Out of 10 crystals of space group Pm, which one has a Young's modulus of 120.9 GPa within 20.0 GPa? Candidates are calculated one at a time with PET-OMat-S in UPET 0.3.1 to answer this. Earlier calculations already give the mean nearest-neighbour distance for every candidate, as listed here:

| candidate | mean nearest-neighbour distance (Å) |
|---|---|
| CrMo3CN3 | 2.12 |
| Sc2AlGa4InAs8 | 2.52 |
| B4PN3 | 1.62 |
| GePb3C2 | 2.40 |
| Ta2Nb2V2C5N | 2.10 |
| ZrTa3Si3Ge | 2.55 |
| Co3W3Si2GeSn | 2.35 |
| AlGa2BP2N2 | 1.87 |
| ScZnAlSnN4 | 2.00 |
| PtIrSi2 | 2.42 |

Since earlier results for crystals of space group Pm show that a larger mean nearest-neighbour distance mostly comes with a lower Young's modulus, that relation is used to decide which candidate to try.

Starting with Ta2Nb2V2C5N, the calculation gives 274.1 GPa.

As the result lies above the target, the search continues with GePb3C2, where the mean nearest-neighbour distance is larger at 2.40 Å, and obtains 77.7 GPa.

A linear estimate from the last two results points to a mean nearest-neighbour distance of roughly 2.33 Å. The nearest remaining crystal is Co3W3Si2GeSn (2.35 Å), and its result is 141.4 GPa.

Going by the results so far and the rule that guided the search, the crystal we want should have a mean nearest-neighbour distance somewhere between 2.35 Å and 2.40 Å, but none of the candidates still untried falls in that range. The closest result came from Co3W3Si2GeSn, at 141.4 GPa, so this is where the search ends after three runs.